Target: an effective electron mass of 0.258 mₑ, within 0.040 mₑ, among 11 crystals of space group Imm2. Candidates are computed one by one using r2SCAN in GPAW. Earlier calculations give the band gap of each candidate:

```
candidate   band gap (eV)
BaSi6N8              3.79
Mg2CdSe2S            2.63
Zr2SiGeO8            2.97
Mg4ZnSe2S3           3.16
AlGaInN3             1.60
B3SbAs2              0.99
Zn2CdHg2S5           1.03
Hf2SiGeO8            3.13
Ti2SiGeO8            1.93
Sn2SeS3              1.04
SnPb2Te2Se           0.42
```

The choice is guided by earlier results for crystals of space group Imm2: where the band gap is larger, the effective electron mass is mostly larger.

First up is Sn2SeS3: 0.394 mₑ.

Above the target, hence SnPb2Te2Se next, whose band gap of 0.42 eV is smaller. Result: 0.152 mₑ.

A straight line through the last two results puts the target at a band gap of about 0.69 eV. Closest among those left is B3SbAs2 (0.99 eV), which gives 0.286 mₑ.

The result is within tolerance, so this is the crystal sought, and the search ends after three runs.